The question is at what share of Hf replaced by Sc the elastic constant C11 of HfB2 (P6/mmm) reaches 513.93 GPa, to within 6.00 GPa. It is answered by calculations with PBEsol in VASP 6.6.1. For reference, the available settings are 0, 25, 75 and 100 %, and no others.

Starting at 75 %, the result is 547.19 GPa. Too high so far. A second run at 0 % is needed to see which way to move. Result: 629.97 GPa.

Moving that way took us away from the target. At 100 %, on the other side, the result is 510.40 GPa. Inside the tolerance, so no further runs are needed. Three runs in all. An interpolation between the runs suggests that 513.93 GPa itself would come at roughly 97.6 %.